Effect of biaxial strain in the (0001) plane on the band gap of Li2ZnCdP2 (R3m)

This section determines the biaxial strain in the (0001) plane at which Li2ZnCdP2 (R3m) has a band gap of 0.821 eV, within 0.008 eV, using WC in FLEUR MaX-R8.1. Structural relaxation preceded the calculations and was done with PBEsol. At present, runs can be set up at -2, -1, 0, +1 and +2 % only.

With the first setting, 0 %, the value is 0.932 eV. The result exceeds the target. To find which way to move, a second run is made at -1 %, with 0.960 eV. At +1 %, on the opposite side, the result is 0.891 eV. A straight line through the last two runs reaches the target at about +3.0 %. The nearest available setting is +2 %, which gives 0.817 eV. Since the result falls within the tolerance of the target, the search ends.